The density of ZrWS2 (Pmm2) should come to 8.825 g/cm³, within 0.004 g/cm³. The question is which strain along [010] under uniaxial stress achieves this. Runs with rev-vdW-DF2 in CP2K are used to find out. Only -3, -2, -1 and 0 % can be used. Other settings are not available for runs.

A first calculation at 0 % gives 8.798 g/cm³. The value so far is too low. It is known that stretching a crystal usually lowers its density. The next setting is therefore -2 %. It gives 8.853 g/cm³.

The last two runs define a straight line. It meets the target near -1.0 %. The run is made at -1 %, the nearest setting, and gives 8.826 g/cm³. The target is met. The search ends here, after three runs.